In this part we want to find the share of Zr replaced by Sn at which the band gap of Zr3HfO8 (P-42m) reaches 2.45 eV, within 0.10 eV. To answer this we ran calculations with vdW-DF in SIESTA. The calculations could be done at 0, 33.3, 66.7 and 100 % only.

The run at 33.3 % comes out at 3.55 eV. Since this is too high and we do not yet know which way the value changes, we also ran 100 %, which gives 1.17 eV. The linear estimate from the last two runs is about 64 %. We used 66.7 %, the nearest available setting, which gives 2.46 eV. This meets the target of 2.45 eV within the tolerance, which ends the search.